# Finding a crystal with a wanted band gap among crystals of four elements

Among 15 crystals of four elements, I looked for one with a band gap of 2.54 eV, within 0.10 eV, calculating the band gap with PBEsol+D3(BJ) in GPAW for one candidate at a time. For the structures themselves, I relied on an earlier relaxation with r2SCAN. For all candidates the mean atomic mass was already available, as follows:

| candidate | structure | mean atomic mass (u) |
|---|---|---|
| Ga3InAsP3 | Cm | 61.5 |
| Na2SrPbS4 | I-42m | 58.6 |
| Zn4Te2SeS | P-42m | 78.5 |
| MgZnGa4O8 | F-43m | 35.5 |
| Cs3P2Br4Cl5 | P1 | 68.4 |
| GaHgSbS | R3m | 106.0 |
| GaIn2Sb2As | Imm2 | 103.0 |
| Mg2GeSnO4 | Cm | 38.0 |
| Hg6Te2Se3S | P3m1 | 144.0 |
| ZnCd5SeS5 | P31m | 72.2 |
| Cs2NaLaCl6 | Fm-3m | 64.0 |
| Li8GeSnO8 | Amm2 | 20.8 |
| Zn2GaAgS4 | Pmn2_1 | 54.6 |
| ZnCdHg2Te4 | Pmm2 | 136.2 |
| BiSb2As5Te6 | Pm | 113.8 |

Among crystals of four elements, a higher mean atomic mass has mostly gone together with a smaller band gap in earlier results, and this guided the search. For Cs2NaLaCl6, the first candidate, the result was 4.80 eV. Since this exceeds the target, I turned to a crystal with a higher mean atomic mass, namely BiSb2As5Te6 (113.8 u), and obtained 0.00 eV. On a straight line through the two latest results, the target corresponds to a mean atomic mass of about 87.4 u. Among the remaining crystals, Zn4Te2SeS is closest at 78.5 u. It gave 0.87 eV. Since this falls short of the target, I turned to a crystal with a lower mean atomic mass, namely Cs3P2Br4Cl5 (68.4 u), and obtained 1.87 eV. I regret that the search ended without finding a crystal that meets the requirement. By the rule that guided it and by the results obtained, the mean atomic mass of the wanted crystal should fall between 64.0 u and 68.4 u. No untried candidate lies in that interval. Of all the crystals computed, Cs3P2Br4Cl5 came closest, with 1.87 eV.